## A search among crystals that contain tantalum for a given density of states near the Fermi level

Among 8 crystals that contain tantalum, one with a density of states near the Fermi level of 0.24 states/eV per atom (tolerance 0.03 states/eV per atom) is sought. Candidates are calculated one after the other with rSCAN in VASP.

Known values of the mean atomic mass for the candidates are collected in this table.

| candidate | structure | mean atomic mass (u) |
|---|---|---|
| Ta2WMo2 | Fmmm | 147.53 |
| Ta4WN5 | P-6m2 | 97.77 |
| Ta3Ge | Pm-3n | 153.87 |
| TaCrC2 | P4/mmm | 64.24 |
| Ta2NbC3 | P-3m1 | 81.81 |
| TaNbMo2 | P4/mmm | 116.44 |
| TaNb3N4 | Pmmm | 64.46 |
| TaNb | CsCl type | 136.93 |

Among crystals that contain tantalum, a higher mean atomic mass has mostly gone together with a higher density of states near the Fermi level in earlier results. The search uses this as a guide. For TaNb3N4, the first crystal calculated, the result is 0.42 states/eV per atom. To bring the value down, we go to a lower mean atomic mass. The candidate TaCrC2, at 64.24 u, gives 0.21 states/eV per atom. It matches the target of 0.24 states/eV per atom within the tolerance, and the search stops after two runs.